We are looking for a crystal with a maximum zone-centre phonon frequency without LO shift of 552.18 cm⁻¹, within 20.00 cm⁻¹, among 10 crystals that contain indium. The maximum zone-centre phonon frequency without LO shift of each candidate is calculated with MACE-MPA-0 in MACE 0.3.16, one by one. The mean atomic mass of every candidate is already known:

<table>
<tr><th>candidate</th><th>mean atomic mass (u)</th></tr>
<tr><td>YInO3 (R32)</td><td>50.34</td></tr>
<tr><td>InSbS2 (P-6m2)</td><td>75.17</td></tr>
<tr><td>AlGa2InO6 (R3)</td><td>37.72</td></tr>
<tr><td>InAu2Sn2Pb (R3m)</td><td>158.90</td></tr>
<tr><td>InBP2 (R3m)</td><td>46.89</td></tr>
<tr><td>GaInSe3 (R32)</td><td>84.29</td></tr>
<tr><td>In2CuSnO6 (P-6m2)</td><td>50.79</td></tr>
<tr><td>InCo3CuAg (P3m1)</td><td>77.17</td></tr>
<tr><td>In2Cd3O6 (R3m)</td><td>60.26</td></tr>
<tr><td>La2GaInO6 (P4/mmm)</td><td>55.84</td></tr>
</table>

The choice is guided by a pattern seen earlier in crystals that contain indium. Those whose mean atomic mass is higher mostly have a lower maximum zone-centre phonon frequency without LO shift. First up is In2CuSnO6, and its maximum zone-centre phonon frequency without LO shift is 589.73 cm⁻¹. The result is above the target, so we turn to a crystal with a higher mean atomic mass, namely La2GaInO6 (55.84 u), which gives 786.70 cm⁻¹. The result for La2GaInO6 moved away from the target, against the rule of thumb, so the mean atomic mass is not all that counts. The search goes on. To bring the value down, the next candidate should have a higher mean atomic mass. The choice is GaInSe3, at 84.29 u, which gives 191.62 cm⁻¹. A straight line through the last two results puts the target at a mean atomic mass of about 67.05 u. Of the crystals left, In2Cd3O6 comes closest, at 60.26 u, and it gives 537.11 cm⁻¹. So this is the crystal we set out to find, and it took four runs to get there.